For MgZnF4 (Cmmm), the maximum zone-centre phonon frequency without LO shift should be 513.1 cm⁻¹, within 2.0 cm⁻¹. Which biaxial strain in the (001) plane gives this? SevenNet-l3i5 calculations in SevenNet are used to find out. Runs are possible only at -2, -1, 0, +1 and +2 %.

First run: −1 %. Result: 500.7 cm⁻¹.

The value is below the target. The direction is not yet known. A second run at −2 % gives 512.5 cm⁻¹. That is close enough. The search took two runs.